# Locating the target band gap in a screen of crystals that contain chlorine

Which of 15 crystals that contain chlorine has a band gap of 10.3 eV, within 0.3 eV? We calculate the band gap for one candidate at a time, with GLLB-SC in GPAW 26.7.0. Structures come from an earlier relaxation with r2SCAN.

The candidates and their known mean atomic masses are listed below.

| candidate | mean atomic mass (u) |
|---|---|
| KAuCl4 (P2_1/c) | 63.0 |
| PbClF (P4/nmm) | 87.2 |
| Ba2NCl (R-3m) | 81.0 |
| Rb2SnCl6 (Fm-3m) | 55.8 |
| Cd4Bi6ICl (C2) | 155.5 |
| SnBrCl (Cmmm) | 78.0 |
| CaCl2 (Pnnm) | 37.0 |
| CaClF (P4/nmm) | 31.5 |
| Cd4P6ICl (C2) | 66.5 |
| Cs2AgSbCl6 (Fm-3m) | 70.8 |
| Cs2TiCl6 (Fm-3m) | 58.5 |
| Sr2Cl2O (Cmmm) | 52.4 |
| Cs2GeCl6 (Fm-3m) | 61.2 |
| LiCl (rock salt) | 21.2 |
| KClO3 (R3m) | 24.5 |

Earlier results show that for crystals that contain chlorine the mean atomic mass and the band gap mostly move in opposite directions: a higher mean atomic mass, a smaller band gap. The choice follows this rule. The first candidate is KAuCl4, with a band gap of 2.7 eV. Too low. We move to a lower mean atomic mass and take LiCl (21.2 u), which gives 10.5 eV. That matches the target of 10.3 eV, so this crystal is the one sought. The search ends after two runs.